### Finding the pressure that gives Si2GeSnO8 (Immm) the wanted minimum direct gap

The aim here is to find the pressure at which Si2GeSnO8 (Immm) has a minimum direct gap of 5.013 eV, within 0.030 eV. The calculations use HSE06@PBE in GPAW. Before these calculations, all structures had been relaxed with PBEsol. We only have calculations at 0, 3, 6, 9 and 12 GPa, so those are the settings to choose from.

At 0 GPa, the first result is 4.408 eV. At the end of the range, the first run gave a value that is too low. That leaves settings on one side only. Next is 6 GPa, which gives 4.728 eV. Going by a straight line through the last two runs, the target should be at about 11.3 GPa. Running at the nearest setting, 12 GPa, gives 5.027 eV. That is within the tolerance, so the search stops here.

To keep track, the runs above are listed again in the table, in the same order in which they were made.

| pressure (GPa) | minimum direct gap (eV) |
|---|---|
| 0 | 4.408 |
| 6 | 4.728 |
| 12 | 5.027 |